Which of 9 crystals that contain manganese has a formation energy of -0.1990 eV/atom, within 0.0400 eV/atom? The formation energy is calculated with rev-vdW-DF2 in VASP, one candidate at a time.

The known mean atomic masses of the candidates are listed below.

```
candidate	structure	mean atomic mass (u)
MnGeBi2Te5	P3m1	131.50
MnGe	P2_13	63.78
MnSeO4	Pnma	32.98
MnS2	R-3m	39.69
MnFeCl4	C2/m	42.10
MnGeO2	P4mm	39.89
Mn2P2Se3S3	Cm	50.49
Mn3Te4	R-3m	96.46
Mn2PCl	P4mm	44.08
```

In crystals that contain manganese, as earlier results show, the formation energy mostly rises with the mean atomic mass: a higher mean atomic mass goes with a higher formation energy. This guides the search.

For a start, Mn3Te4 is taken. Its formation energy is -0.0658 eV/atom. Too high. The search moves to a lower mean atomic mass and takes MnGe (63.78 u). Its result is -0.1293 eV/atom. That is too high, so the next candidate has a lower mean atomic mass: Mn2PCl, with 44.08 u. It gives -0.2162 eV/atom. This crystal meets the target, which ends the search after three runs.